This search targets a band gap of 4.252 eV, within 0.020 eV, for Zr3HfO8 (P-4m2). The variable is the biaxial strain in the (001) plane, and BLYP calculations in SIESTA supply each value. We take the geometries from an earlier relaxation with PBEsol. Only the settings -3, -1.5, 0, +1.5 and +3 % enter the calculations, so the answer must come from among them.

The search starts at 0 %, where the result is 4.123 eV.

This is too low, and a single run does not show which way to go, so a second run follows at +1.5 %. It gives 3.817 eV.

The step takes us away from the target, so the next run goes the opposite way, to -1.5 %, and yields 4.201 eV.

The last step helps but does not reach the target. Moving on to -3 % yields 4.261 eV.

This meets the target of 4.252 eV within the tolerance, so no further runs are needed.